I sought the strain along [001] under uniaxial stress at which the volume per atom of TiPd (Pmma) reaches 15.04 Å³ within 0.01 Å³, using PBEsol calculations in the unnamed code. Calculations can be carried out only at the following settings: -1, -0.5, 0, +0.5 and +1 %.

I began at +1 % and obtained 15.15 Å³.

Given that stretching a crystal usually gives it more volume, and that the value so far was too high, the appropriate next setting was +0.5 %. At this setting I found 15.12 Å³.

A linear estimate from the last two runs places the target near -0.83 %. I therefore ran at -1 %, the closest setting available, and obtained 15.04 Å³.

This lies within the tolerance around the target of 15.04 Å³, so I ended the search after three runs.

Below, each of the runs described above appears in the order in which I performed it.

```
strain (%)  volume per atom (Å³)
1                          15.15
0.5                        15.12
-1                         15.04
```